The search covers 9 point defects in crystals that contain iridium, and ends when a candidate with a change in volume per atom of 4.8 %, within 0.1 %, is found. Each PBE calculation is done in CP2K 2026.2.

Earlier calculations give the following distance to the site's neighbours for the candidates:

| candidate | crystal structure | defect | mean distance to neighbours (Å) |
|---|---|---|---|
| LaIrSi3 | I4mm | 16.7% Al | 2.643 |
| IrS2 | Pa-3 | Ru-doped, cell of 24 atoms | 2.358 |
| Al2CoIr | P4/mmm | 25% Ga | 2.726 |
| SrIrP | P2_13 | 12.5% As | 2.433 |
| Al4CuIr | I422 | Ga-doped, cell of 24 atoms | 2.668 |
| IrRu5 | P-6m2 | 20% Ag | 2.833 |
| TiZnIr2 | Heusler | 25% W | 2.658 |
| ZnIr2Si2 | P-3m1 | 25% Ge | 2.495 |
| IrO2 | P4_2/mnm | N-doped, cell of 24 atoms | 1.929 |

The choice is guided by earlier results for point defects in crystals that contain iridium: in these, the change in volume per atom is mostly larger where the distance to the site's neighbours is larger.

The first candidate is ZnIr2Si2 with 25% Ge, with a change in volume per atom of 1.0 %. This is too low, so a crystal with a larger distance to the site's neighbours is tried next: IrRu5 with 20% Ag, whose distance to the site's neighbours is 2.833 Å. It gives 4.8 %. This is the crystal being sought, so the search ends here.